**Which of the films with (100) faces reaches a wanted ionisation energy**

Here I try to find, out of 8 films with (100) faces, one whose ionisation energy is 4.9 eV within 0.1 eV. Each candidate is calculated separately with PBE in CP2K 2026.2. The band gap of each candidate is known from earlier calculations and is listed below.

```
candidate    crystal structure                     film  band gap (eV)
Si3Ge2(100)               C2/m         17.1 Å, H-capped            0.9
Si2Sn(100)                C2/m          6.2 Å, H-capped            1.2
GeO2(100)             P4_12_12                    7.4 Å            2.5
SnO2(100)               rutile                   12.1 Å            0.9
CoSbS(100)              Pmn2_1                    3.6 Å            0.2
ZrSe2(100)              Pca2_1                   13.3 Å            0.9
AlGaO3(100)                  –  12 Å, Al at the surface            2.9
HfTiO4(100)                 C2                    7.3 Å            3.0
```

Earlier results for films with (100) faces show that those with a larger band gap mostly have a higher ionisation energy. I used this to choose among the candidates.

The first candidate is AlGaO3(100), with an ionisation energy of 6.9 eV.

Too high, so next comes Si2Sn(100) with a smaller band gap of 1.2 eV, giving 4.9 eV.

This crystal meets the target of 4.9 eV, which ends the search.